To find the strain along [0001] under uniaxial stress at which Pb8TeSeS6 (R-3m) has a band gap of 0.456 eV (within 0.006 eV), I ran PBE calculations in Quantum ESPRESSO. Calculations can only be done at -1.5, -1, -0.5 and 0 %.

At -1.5 %, the first calculation gives 0.413 eV. The first result, taken at the outermost setting, was under the target. The search can only move one way from there, so -0.5 % followed, giving 0.500 eV. A linear estimate from the last two points puts the target near -1.01 %. The closest setting that can be run is -1 %, and it gives 0.456 eV. That meets the target within the tolerance, and the search ends there.